The share of Mg replaced by Li required for the maximum zone-centre vibration frequency of BaCaMg2Zn2 (Amm2) to reach 260.95 cm⁻¹, within a tolerance of 1.00 cm⁻¹, is located by a series of SevenNet-0 runs in SevenNet. The accessible settings were limited to 25, 50, 75 and 100 %, and no intermediate values were considered.

The search is started at 75 %, where 292.83 cm⁻¹ is obtained.

As this value lies above the target and the direction of change is not yet known, a second run is performed at 25 %, giving 261.17 cm⁻¹. The search is concluded at 25 %, where 261.17 cm⁻¹ meets the target. Two runs were performed in total.